## Zn3CdTe4 (P-43m) and the share of Te replaced by Se needed for a target volume per atom

To find where the volume per atom of Zn3CdTe4 (P-43m) comes to 30.000 Å³, within 0.300 Å³, we vary the share of Te replaced by Se and calculate each setting with r2SCAN in VASP 6.6.1. Only the settings 0, 25, 50, 75 and 100 % are available for calculation.

The search opens at 75 % with a result of 25.615 Å³. We are below the target but cannot yet tell which way to move, so the next run uses 50 % and returns 27.096 Å³. Fitting a straight line to the last two runs, we expect the target at about 1 %. The run at 0 %, the nearest setting, returns 30.146 Å³. This one is within the tolerance, and the search finishes.